Here I looked for the pressure that gives Rh2Ge (Pnma) a shortest interatomic distance of 2.327 Å, allowing a deviation of 0.007 Å. All runs used PBEsol in the unnamed code. Since the calculations can only be done at -1, 0, 3, 7, 15, 30, 50, 75 and 100 GPa, the question really comes down to which of these settings gets closest.

The first run, at 75 GPa, gives 2.357 Å. The current result is too high, and pressure usually brings the atoms closer together. Putting those two together, the next setting to try was 100 GPa. It gave 2.327 Å. That is close enough to 2.327 Å, so no further runs were needed.